Finding the biaxial strain in the (001) plane at which CaLi2GeO4 (I-42m) reaches a target band gap

We want to know at which biaxial strain in the (001) plane the band gap of CaLi2GeO4 (I-42m) comes to 4.08 eV, allowing 0.02 eV either way. PBEsol calculations in Quantum ESPRESSO will tell us. You can only run the calculation at the following settings: 0, +1.5, +3 and +4.5 %.

Our first run is at 0 %. The result is 4.25 eV.

Our first run sat at the end of the range of settings, and its value came out too high. Only settings on one side remain, so we try +1.5 % next, which gives 4.13 eV.

The direction was right, the step too small. At +4.5 %, further along, the result is 3.90 eV.

Since the results at +1.5 % and +4.5 % bracket the target, we try +3 %, which lies between them, and get 4.01 eV.

No setting reaches the target. The neighbouring settings +1.5 % and +3 % give results on either side of 4.08 eV, but neither is within the tolerance. The closest is +1.5 %, with 4.13 eV. A straight line between the two results reaches 4.08 eV at about +2.1 %.

The table below lists all the runs described above, in the order in which they were made.

| strain (%) | band gap (eV) |
|---|---|
| 0 | 4.25 |
| 1.5 | 4.13 |
| 4.5 | 3.90 |
| 3 | 4.01 |